I searched for the thickness of a film with (110) faces that gave NaNO2 (Imm2) a minimum direct gap of 2.890 eV within 0.010 eV, calculating each setting with r2SCAN in VASP. The calculations could only be run at 5.9, 8.9, 11.9 and 14.8 Å.

The first run, at 11.9 Å, gave 2.841 eV. Too low, and one point was not enough to know the direction. A second run at 8.9 Å gave 2.897 eV. The result was within the tolerance, which ended the search after two runs.